Question: which of 12 crystals that contain lead reaches a minimum direct gap of 1.885 eV, within 0.100 eV? Candidates are taken one by one and calculated with PW91 in FLEUR. These values rest on structures relaxed earlier with r2SCAN.

For every candidate the mean atomic mass is known in advance. It is given in the table below.

```
candidate         structure  mean atomic mass (u)
PbF2                   Pnma                  81.7
Pb3SeS2              I4/mmm                 127.4
SnPbO3     cubic perovskite                  74.8
MgPbTeSe               P3m1                 109.5
BePb2SeS2              P3m1                  94.4
BaSn2PbO6            P4/mmm                  67.8
PbSe              rock salt                 143.1
BaZr2PbO6            P4/mmm                  62.3
Hf2Pb3O7             I4/mmm                  90.9
ZrTiPb2O6             Fm-3m                  64.9
HfPbSO2              P4/mmm                  89.9
ZrHfPb2O6               R3m                  78.0
```

To choose among the candidates, we use what earlier results show for crystals that contain lead: a higher mean atomic mass mostly comes with a smaller minimum direct gap.

1. Candidate 1 is ZrTiPb2O6. The calculation gives 2.526 eV.
2. That is above the target, so the next candidate has a higher mean atomic mass: ZrHfPb2O6, at 78.0 u. It gives 3.086 eV.
3. For ZrHfPb2O6 the value went the wrong way. This shows that mean atomic mass is only a rough guide, and the search continues. Since the value lies above the target, we take MgPbTeSe, whose mean atomic mass is higher at 109.5 u. Its result is 1.913 eV.

This crystal is the one that was looked for, so the search stops here.